Here the search is over 11 crystals of three elements for a mean nearest-neighbour distance of 2.3325 Å, allowing 0.0300 Å. The calculations are done one at a time with PBE in GPAW 26.7.0.

Here is the mean atomic mass of every candidate, which is already available.

```
candidate     structure  mean atomic mass (u)
Zr5SiN8            R-3m                  42.6
Cd3Se2S           P-3m1                  87.9
LuPtSb     half-Heusler                 163.9
SiGeC              P3m1                  37.6
Si3GeSn4           Pmm2                  79.0
HfNb3Si4             Pm                  71.2
Hf2CrN3           P-3m1                  75.2
Mg2ZnO3            Immm                  27.0
Be2TeSe           P-4m2                  56.1
GaAlSb2            P3m1                  85.1
Hf3TiO8            C222                  59.3
```

Among crystals of three elements, the earlier results show a trend: a higher mean atomic mass mostly comes with a larger mean nearest-neighbour distance. This tells us where to look.

I started with Mg2ZnO3, whose mean nearest-neighbour distance comes out as 2.1249 Å.

That falls short, so the next candidate is Be2TeSe, with a higher mean atomic mass of 56.1 u. Its result is 2.3217 Å.

So this is the one, and the search ends after two runs.